## Search among sheets that contain indium for a specified value of the band gap

Among 9 sheets that contain indium, the one with a band gap of 1.523 eV, within 0.050 eV, is sought. The band gap is calculated for one candidate at a time with rev-vdW-DF2 in CP2K.

The following table lists the mean nearest-neighbour distance of the candidates as determined in earlier calculations.

| candidate | form | mean nearest-neighbour distance (Å) |
|---|---|---|
| GaInTeSe | single layer | 2.662 |
| GaIn3Se4 | single layer | 2.611 |
| In2TeSe | single layer | 2.780 |
| InSe | turned 180°, Se over In | 2.687 |
| InBrO | 2 layers | 2.346 |
| InGeBiTe4 | single layer | 2.991 |
| In2BiSbTe3Se3 | single layer | 2.810 |
| InGeSbSe4 | single layer | 2.743 |
| GaInSe2 | single layer | 2.536 |

Earlier results for sheets that contain indium show that those with a larger mean nearest-neighbour distance mostly have a smaller band gap. This was used to guide the choice of candidates.

The search is started with InGeBiTe4, which gives 0.000 eV.

With the result below the target, GaIn3Se4 is selected next for its smaller mean nearest-neighbour distance of 2.611 Å. This yields 1.423 eV.

From a linear estimate, a mean nearest-neighbour distance of about 2.584 Å is expected to give the target. The calculation is therefore performed for GaInSe2 (2.536 Å), the closest remaining candidate, giving 1.530 eV.

As this value lies within the tolerance of the target, the search among the crystals was concluded with this candidate.